# Matching a target mean nearest-neighbour distance within crystals that contain yttrium

Target: a mean nearest-neighbour distance of 2.3365 Å, within 0.0300 Å. Candidates: 10 crystals that contain yttrium. Each is calculated in turn with optB88-vdW in SIESTA 5.4.2.

For each candidate, the mean atomic mass is already known. It is given below.

| candidate | mean atomic mass (u) |
|---|---|
| YCu5 (P6/mmm) | 67.8 |
| YGaN2 (R-3m) | 46.7 |
| Y3C2Br (P-3m1) | 61.8 |
| YTl (CsCl type) | 146.6 |
| Y2Si2O7 (C2/m) | 31.5 |
| Y2Mg3Cd5 (Amm2) | 81.3 |
| Y2CoAg (P4/mmm) | 86.2 |
| YSe (rock salt) | 83.9 |
| LiYH2F2 (R3m) | 22.6 |
| LaYO3 (P3m1) | 55.2 |

Earlier results cover crystals that contain yttrium. Within this group, the mean nearest-neighbour distance is mostly larger when the mean atomic mass is higher. This trend guides the next choice.

1. The first calculation is for Y3C2Br. The result is 2.5666 Å.
2. The last result is too high. A crystal with a lower mean atomic mass is next. This is YGaN2, with a mean atomic mass of 46.7 u. It gives 2.2854 Å.
3. The last two results define a straight line. It reaches the target near a mean atomic mass of 49.4 u. LaYO3 is the nearest candidate left, at 55.2 u. It gives 2.3342 Å.

Its value meets the target of 2.3365 Å within the tolerance. The search stops with this crystal.